## Searching crystals that contain boron for a target bulk modulus

The task is to find a crystal with a bulk modulus of 128 GPa, within 8 GPa, among 11 crystals that contain boron. Calculations run one by one with PBEsol in Quantum ESPRESSO 7.5. Known formation energies from earlier calculations, listed by candidate:

```
candidate,structure,formation energy (eV/atom)
Hf2TiB6,R-3m,-1.074
In2BAsP2,I-4m2,0.094
Al2GaBN4,Pmm2,-1.008
TiNb2B6,R-3m,-0.922
B2SbP,P-4m2,0.092
Ga2BP3,Imm2,-0.293
AlBSbN,R3m,-0.231
GaB3Sb2P2,Cmm2,0.183
B3PN2,Imm2,-0.630
AlB2SbP2,I-4m2,-0.017
BN,wurtzite,-1.367
```

Among crystals that contain boron, a higher formation energy mostly goes with a lower bulk modulus. This is known from earlier results. The search uses it to pick candidates.

Candidate 1 is GaB3Sb2P2. The calculated bulk modulus is 106 GPa. That is too low. Next comes a crystal with a lower formation energy: B2SbP, at 0.092 eV/atom. It gives 132 GPa. The target was 128 GPa. This crystal meets it. No further candidates are needed.